# Mean nearest-neighbour distance of Zr2TeSO2 (P2_1) as a function of share of Zr replaced by Hf

Aim: find the share of Zr replaced by Hf at which Zr2TeSO2 (P2_1) has a mean nearest-neighbour distance of 2.264 Å, within 0.001 Å. Method: LDA, run in VASP 6.6.1. Runs are possible only at 0, 25, 50, 75 and 100 %.

First run at 100 %: the result is 2.261 Å. Since the first run sat at the edge of the available settings and its value was too low, the remaining settings all lie on one side. Of these, 75 % is tried next and gives 2.264 Å. This lies close enough to the target of 2.264 Å, and the search stops after two runs.